Determination of the biaxial strain in the (100) plane required for a target band gap in Cd3Br4Cl2 (P-1)

The band gap of Cd3Br4Cl2 (P-1) was calculated with VASP 6.6.1 at the r2SCAN+D3(BJ) level for several values of the biaxial strain in the (100) plane, until a value of 3.64 eV was reached within 0.01 eV. The search is limited to the values -3.6, -2.4, -1.2 and 0 %, at which calculations can be performed.

A first run at 0 % gave 3.49 eV. The first run was performed at an end of the range of settings and fell short of the target. The remaining candidates therefore lay on one side only, and the calculation was repeated with −1.2 %, giving 3.57 eV.

From a straight line through the two most recent points, the target is expected at about −2.3 %. The run at −2.4 %, the nearest available setting, yielded 3.63 eV. With this value, the target is reproduced within the tolerance, and the search was terminated.